## Finding the biaxial strain in its plane that gives ZrTiTe4 (single layer) a chosen film height

For ZrTiTe4 (single layer), we look for the biaxial strain in its plane that gives a film height of 3.51 Å, to within 0.01 Å. Each run is a PBEsol calculation in GPAW 26.7.0. Only the settings -3, -1.5, 0, +1.5 and +3 % are open to calculation, and no values in between can be tried.

We begin at 0 % and obtain 3.62 Å. This is too high, and a single run does not tell us which way to go. A second run at -3 % gives 3.73 Å. A linear estimate from the last two runs puts the target near +3.0 %. The nearest setting we can use is +3 %, and it gives 3.51 Å. This result lies within the tolerance, which completes the search.